# Finding the biaxial strain in the (001) plane that gives SiGeO4 (C2) its target density

This part of the work searches over biaxial strain in the (001) plane for SiGeO4 (C2) until its density matches 2.99 g/cm³ to within 0.01 g/cm³, using LDA calculations in VASP. The available settings are -1.6, -0.8, 0, +0.8 and +1.6 %, and nothing in between can be run.

The first run, at −0.8 %, gives 3.09 g/cm³. So far the result is too high. Since stretching a crystal usually lowers its density, we moved to 0 % next, and that gave 3.05 g/cm³. Right direction, not far enough yet. Going on to +0.8 %, we get 3.01 g/cm³. That step went the right way but not far enough, so we moved on to +1.6 %. It gives 2.96 g/cm³. We have run out of settings to try. +0.8 % and +1.6 % sit next to each other and their results straddle 2.99 g/cm³, but neither is close enough. The better of the two is +0.8 %, giving 3.01 g/cm³. A linear estimate places the target near +1.12 %.

The runs above are summed up in the table that follows, in the order we ran them.

```
strain (%)  density (g/cm³)
−0.8                   3.09
0                      3.05
0.8                    3.01
1.6                    2.96
```